Using VASP and PBEsol, we look for the share of Ca replaced by Zn at which the calculated mean nearest-neighbour distance of CaTe (NiAs type) equals 2.90 Å, allowing a deviation of 0.03 Å. Keep in mind that runs are available only at 0, 33.3, 50, 83.3 and 100 %, so the answer has to be one of these values.

A first run at 100 % gives a value of 2.84 Å. Run one took an extreme setting and fell short. Settings on one side are all that is left. Trying 83.3 % gives 2.85 Å. The direction was right, the distance too small. Going on to 50 %, we get 2.98 Å. The search ends without a match. The neighbouring settings 50 % and 83.3 % give results on either side of the target of 2.90 Å, but neither falls within the tolerance. The closer of the two is 83.3 %, with 2.85 Å, and a straight line between the two results would reach the target at about 70 %.